Selecting from films with (010) faces by ionisation energy

The aim is to find, among 8 films with (010) faces, one with an ionisation energy of 5.66 eV (tolerance 0.06 eV). Candidates are calculated one by one using PBEsol in SIESTA. The crystal structures had been relaxed beforehand with LDA, not with the method used for these calculations. Values of band gap from earlier calculations are listed for every candidate below.

| candidate | crystal structure | film | band gap (eV) |
|---|---|---|---|
| Ge5Te4S(010) | Cm | 4.1 Å | 0.5 |
| Pb2SeS(010) | C2/m | 8.4 Å | 1.1 |
| Si2GeN4(010) | P2_1/m | 5.9 Å | 1.6 |
| AlGa4As5(010) | Cm | 4.0 Å | 1.7 |
| YTaO4(010) | P2/c | 16.1 Å | 4.2 |
| Sc2GeTe3Se(010) | Imm2 | 8.6 Å | 0.2 |
| LaYSc2O6(010) | Cm | 3.4 Å | 3.1 |
| MgZn2S3(010) | Cc | 5.7 Å | 2.9 |

Earlier results for films with (010) faces show that those with a larger band gap mostly have a higher ionisation energy, and this guided the choice of candidates. YTaO4(010) is calculated first and gives 7.44 eV. The value is above the target, so AlGa4As5(010) is chosen for its smaller band gap of 1.7 eV. Its result is 5.28 eV. With the result too low, the next choice is MgZn2S3(010), which has a larger band gap (2.9 eV). The calculation gives 5.68 eV. This crystal meets the target within the tolerance, and the search finished after three runs.